Which biaxial strain in the (010) plane brings the minimum direct gap of Mo2TeSe3 (Pmm2) to 0.78 eV? We accept results within 0.01 eV. Each run is done with GPAW 26.7.0 at the PBE+D3(BJ) level. Runs are only possible at -2.25, -1.5, -0.75 and 0 %.

We start at 0 %. The result is 0.84 eV. Run one sat at the edge of the available settings. The value it gave was too high. So the search can only move one way from here. Next up is -0.75 %, which gives 0.81 eV. Drawing a straight line through the last two results gives about -1.50 %. The next run is at -1.5 %, the nearest option. The result is 0.78 eV. The result falls within the tolerance. The search is done, with three runs in total.